My goal was a mean nearest-neighbour distance of 2.05 Å for TiTaGe2O6 (Fm-3m), within 0.01 Å, by adjusting the pressure. I did the calculations in GPAW 26.7.0 at the PBEsol level. The settings available to me are 0, 4, 8 and 16 GPa, and nothing in between.

At 0 GPa, the first result was 2.11 Å. The value so far was too high. Since pressure usually brings the atoms closer together, I knew which side to go to, and the next run at 8 GPa gave 2.08 Å.

The last two runs, joined by a straight line, point to about 16.0 GPa. I went with 16 GPa, the closest I could do, which gave 2.06 Å. That falls within the tolerance, so I did not need further runs. It took three runs in all.